Using vdW-DF-cx in SIESTA, candidates from 9 crystals of space group I4/mmm are calculated one after another to find a mean nearest-neighbour distance of 2.0021 Å, within 0.0300 Å. Each candidate's mean atomic mass, known beforehand, appears in the table below.

<table>
<tr><th>candidate</th><th>mean atomic mass (u)</th></tr>
<tr><td>Li4AgI5</td><td>77.01</td></tr>
<tr><td>SnF4</td><td>38.94</td></tr>
<tr><td>Mg3Cd2O5</td><td>37.77</td></tr>
<tr><td>Li4AgF5</td><td>23.06</td></tr>
<tr><td>Zn2Au</td><td>109.24</td></tr>
<tr><td>Si2Sn</td><td>58.29</td></tr>
<tr><td>Li4AgBr5</td><td>53.52</td></tr>
<tr><td>Li4AgCl5</td><td>31.29</td></tr>
<tr><td>HfAl3</td><td>64.86</td></tr>
</table>

Guiding the choice is a trend seen in earlier results for crystals of space group I4/mmm, where a higher mean atomic mass mostly goes with a larger mean nearest-neighbour distance.

The first candidate is HfAl3, with a mean nearest-neighbour distance of 2.7828 Å.

Since the result is above the target, the next candidate has a lower mean atomic mass. The choice is Li4AgF5 (23.06 u), which gives 1.9967 Å.

This crystal is the one the search was looking for, found after two runs.